**SnO2 (rutile) and share of Sn replaced by Si: a step-by-step search for a wanted effective hole mass**

Here we search for the share of Sn replaced by Si that brings the effective hole mass of SnO2 (rutile) to 1.355 mₑ, to within 0.002 mₑ. Each trial is a calculation with LDA in Quantum ESPRESSO 7.5. Only 0, 25, 50, 75 and 100 % are available as settings for the runs, and any answer must be chosen from among them.

At 50 %, the starting point of the search, the result is 1.349 mₑ. The value is below the target. Since one run does not show the direction, we try 25 % next and get 1.354 mₑ. That result is close enough to the target, 1.355 mₑ, and the search ends after two runs.